**Target estimated Vickers hardness among crystals that contain gallium**

Among 12 crystals that contain gallium, I search for an estimated Vickers hardness of 4.2 GPa within 0.1 GPa, using PET-OMat-S in UPET 0.3.1 for one candidate after another.

From earlier calculations, I already have the formation energy for every candidate:

| candidate | structure | formation energy (eV/atom) |
|---|---|---|
| GaAs | Pa-3 | −0.1964 |
| AlGa6Sb3As4 | R3m | −0.2421 |
| Ga4InAs5 | R3m | −0.2943 |
| Ga6InSb4As3 | R3m | −0.1676 |
| Al2Ga3InAs5P | Cm | −0.3694 |
| Al2Ga4P3N3 | Pm | −0.4480 |
| Al3Ga3Sb2As4 | Cm | −0.3011 |
| AlGa2In5As2N6 | Imm2 | −0.0613 |
| AlGa5As2P4 | Cm | −0.4148 |
| GaIn2As3 | I-4m2 | −0.2501 |
| GaIn3SbP3 | Pmm2 | −0.1860 |
| GaIn2Sb3 | P3m1 | −0.1047 |

Among crystals that contain gallium, those with a higher formation energy have mostly shown a lower estimated Vickers hardness in earlier results. I relied on this when selecting candidates.

My first calculation is for Ga6InSb4As3 and gives 4.0 GPa. To bring the value up, I pick GaIn3SbP3, with a lower formation energy (−0.1860 eV/atom), and get 4.2 GPa. It matches the target of 4.2 GPa, so the search ends with this crystal.